**Selecting among crystals that contain rhenium by density**

This section looks for one among 14 crystals that contain rhenium with a density of 13.838 g/cm³, within 0.400 g/cm³. Candidates are calculated one at a time with PET-OMat-S in UPET 0.3.1. The table below lists the mean atomic mass of each candidate. These values are already known.

| candidate | structure | mean atomic mass (u) |
|---|---|---|
| AlGaNi4Re2 | C2/m | 87.99 |
| Li2IrReO6 | R3 | 48.83 |
| V3Re | P4/mmm | 84.76 |
| ScRe5Sn2C2 | I4/mmm | 123.74 |
| ReW2O9 | P4/mmm | 58.16 |
| TiRePb2O6 | Fm-3m | 74.45 |
| Mg2Re2O7 | Fd-3m | 48.46 |
| ReTcO6 | P4/mmm | 47.40 |
| TiRe2 | P6_3/mmc | 140.10 |
| GaAgRe2 | P4/mmm | 137.50 |
| Re6GePbC2 | P4/mmm | 142.11 |
| Ga2FePt4Re | R-3m | 145.23 |
| LaZn2Re | P4/mmm | 113.97 |
| ZrHfTi2Re8 | P3m1 | 154.59 |

For crystals that contain rhenium, a higher mean atomic mass mostly goes with a higher density. The search uses this as a guide.

The first candidate is LaZn2Re. Its density comes out as 9.897 g/cm³. The value is too low. So the search moves to a higher mean atomic mass. The next candidate is ZrHfTi2Re8 (154.59 u), which gives 15.155 g/cm³. By a linear estimate, the target needs a mean atomic mass of about 144.42 u. Among the remaining crystals, Ga2FePt4Re is closest (145.23 u). It gives 15.815 g/cm³. The result for Ga2FePt4Re moved away from the target. This goes against the rule of thumb. So the mean atomic mass is not all that counts. The search goes on. To bring the result down, ScRe5Sn2C2 was tried, having a lower mean atomic mass of 123.74 u. It gives 13.856 g/cm³. This is the crystal that was looked for. The search ends here.